Out of 9 crystals of three elements, the goal is one with a formation energy of -3.07 eV/atom, within 0.06 eV/atom. Candidates are calculated one after another with PBEsol in VASP.

The mean atomic mass of each candidate, known in advance, is listed here.

| candidate | mean atomic mass (u) |
|---|---|
| Y3Ga2N5 (C2/m) | 47.62 |
| AlBiO3 (R32) | 56.79 |
| Na5In3O4 (Pm) | 43.62 |
| Sc3InN4 (C2/c) | 38.21 |
| HfTi5Ge4 (P4/m) | 70.83 |
| Sr4Al6O13 (I-43m) | 31.32 |
| CuAgSn2 (P3m1) | 102.21 |
| TaGaPt (half-Heusler) | 148.58 |
| V2PSe (P-6m2) | 52.96 |

What helps in picking candidates is that, for crystals of three elements, earlier results mostly pair a higher mean atomic mass with a higher formation energy.

The first candidate is Y3Ga2N5, and its formation energy comes out at -1.09 eV/atom. To bring the value down, the next candidate needs a lower mean atomic mass. That is Sr4Al6O13, with 31.32 u, which gives -3.08 eV/atom. So this crystal is the one, found after two runs.